# Log: maximum zone-centre phonon frequency without LO shift of LaAgSO (P3m1) as a function of biaxial strain in the (0001) plane

Question for this entry: at which biaxial strain in the (0001) plane does the maximum zone-centre phonon frequency without LO shift of LaAgSO (P3m1) come to 244.3 cm⁻¹ (within 2.0 cm⁻¹)? I answer it with PET-OMat-S runs in UPET 0.3.1. Runs are possible at -1.6, -0.8, 0, +0.8 and +1.6 % and at no other setting.

Run 1 at +0.8 %: 254.5 cm⁻¹.

Too high. With a single point I cannot tell the direction, so I tried -0.8 % as well and got 273.7 cm⁻¹.

A straight line through the last two runs reaches the target at about +1.65 %. The nearest setting available is +1.6 %, which gives 244.5 cm⁻¹.

Good enough: the result is within tolerance, and I made three runs in total.

Below is each run I described above, listed in the order of running.

| strain (%) | max. phonon at Γ, no LO shift (cm⁻¹) |
|---|---|
| 0.8 | 254.5 |
| -0.8 | 273.7 |
| 1.6 | 244.5 |